We look for the thickness of a film with (11-20) faces at which ScGaN2 (P3m1) has a surface energy of 1.434 J/m², within 0.007 J/m². All runs use PBEsol in Quantum ESPRESSO 7.5. Runs are possible only at 5, 6.7, 8.4 and 10.1 Å.

We start at 5 Å and obtain 1.575 J/m². Result of the first run: too high, at the end of the range of settings. The search therefore continues on the one remaining side, with 6.7 Å, which gives 1.462 J/m². The last step moved toward the target without reaching it. At 10.1 Å, further on, the result is 1.429 J/m². This is close enough to the target, and the search ends after three runs.